Which of 12 crystals of space group P6_3/mcm has a density of 6.0 g/cm³, within 0.2 g/cm³? The density is calculated for one candidate at a time, with PBE in the unnamed code. For every candidate, the mean atomic mass is known in advance:

| candidate | mean atomic mass (u) |
|---|---|
| GaH3 | 18.2 |
| Cd3O | 88.3 |
| TiTl2Te3 | 139.9 |
| TaP3 | 68.5 |
| C | 12.0 |
| Mg3Cd2Te3 | 85.1 |
| Ti3H2 | 29.1 |
| Ge | 72.6 |
| TaW2Ge3 | 127.8 |
| Ti3Al3Cu2 | 44.0 |
| SiC5 | 14.7 |
| Si3F | 25.8 |

We can use a trend here. Earlier results for crystals of space group P6_3/mcm show that the density is mostly higher where the mean atomic mass is higher. This points to the next candidate.

The search begins with Ti3Al3Cu2. It gives 4.8 g/cm³. Below target, so the search turns to a higher mean atomic mass. Ge has 72.6 u and gives 6.0 g/cm³. It meets the tolerance. This crystal is the answer, found after two runs.